Sought is the biaxial strain in the (001) plane at which NiCu7Ag2Pt2 (Pmm2) has a density of 11.766 g/cm³, within 0.010 g/cm³. Calculations with EAM in LAMMPS 22 Jul 2025 are used. Calculations can be carried out only at -1, 0, +1 and +2 %.

At 0 %, a value of 11.905 g/cm³ is obtained. It is known that stretching a crystal usually lowers its density. With the current value too high, +2 % was therefore chosen next, and 11.761 g/cm³ was obtained. This result lies within the tolerance of the target value, so no further runs were made.